# Finding the pressure at which ScBiO3 (P4mm) reaches a target mean nearest-neighbour distance

The mean nearest-neighbour distance of ScBiO3 (P4mm) should come to 2.028 Å, within 0.002 Å. Calculations in CP2K with LDA show at which pressure this happens. Runs are possible only at 0, 4, 8, 12 and 16 GPa.

The first try uses 12 GPa and yields 2.022 Å. The current result is too low. It is known that pressure usually brings the atoms closer together. This points to 8 GPa, which gives 2.031 Å. The target, 2.028 Å, falls between two neighbouring settings, 8 GPa and 12 GPa. Neither result lies within the tolerance, so no setting fits. 8 GPa comes nearest with 2.031 Å. By linear interpolation, the target corresponds to about 9.3 GPa.